The task is to find the biaxial strain in the (0001) plane at which ZnSiN2 (P3m1) has a strain normal to the plane of 0.95 %, allowing a deviation of 0.09 %. To do so, we perform calculations with PBEsol in Quantum ESPRESSO. Only the settings -2, -1, +1 and +2 % are available for the calculations.

We begin at +2 % and obtain −0.91 %. The value so far is too low. We know that a crystal that is stretched in a plane usually gets thinner across it, so the next setting to try is +1 %. It gives −0.46 %.

Assuming a straight line through the two most recent points, we expect the target at about −2.1 %. The run at −2 %, the nearest available setting, gives 0.92 %. With this result the target is met within the tolerance. In total the search required three runs.